## Setting the volume per atom of VMnSbAs (P3m1) through the pressure

The task is to find the pressure at which VMnSbAs (P3m1) has a volume per atom of 16.031 Å³, within 0.050 Å³, using PBEsol in VASP. Calculations are available only at the following settings: 0, 2, 4 and 6 GPa.

A first run is made at 2 GPa. It gives 16.672 Å³.

Because pressure lowers the volume per atom and the value so far is too high, 6 GPa is the setting to try next. It gives 16.065 Å³.

This is within the tolerance, which ends the search after two runs.